Finding the share of Al replaced by In that gives Al6WO12 (R-3) the wanted formation energy

The goal is a formation energy of −2.504 eV/atom for Al6WO12 (R-3), within 0.040 eV/atom. We vary the share of Al replaced by In and calculate each setting with r2SCAN in GPAW 26.7.0. We pick the answer from 0, 33.3, 50, 83.3 and 100 %, because those are the only settings we can run.

At 0 %, the first calculation yields −2.938 eV/atom. We begin at the edge of the range and get a value that is too low. This leaves one direction open, so we continue with 33.3 % and obtain −2.569 eV/atom. The last step goes the right way but not far enough, so we continue to 50 %. It gives −2.390 eV/atom. We find no setting that hits −2.504 eV/atom. The results for 33.3 % and 50 % sit on either side of it, both outside the tolerance. Of the two, 33.3 % is closer, with −2.569 eV/atom. A straight line through both results crosses −2.504 eV/atom near 39 %.